# Pressure as a control on the density of Ni4SiGe3 (Pm)

The task was to find the pressure that brought the density of Ni4SiGe3 (Pm) to 8.083 g/cm³, within 0.010 g/cm³. Calculations were done with PBEsol in VASP. The available runs covered 0, 1.5, 3 and 6 GPa and no other settings.

The search began at 0 GPa, with a result of 7.799 g/cm³. The result so far was too low. It is known that pressure raises the density, so 3 GPa was chosen next and gave 7.942 g/cm³. From a straight line through the last two points, the target lay at about 6.0 GPa. The run at 6 GPa, the nearest setting, gave 8.076 g/cm³. The value was within the tolerance, which ended the search.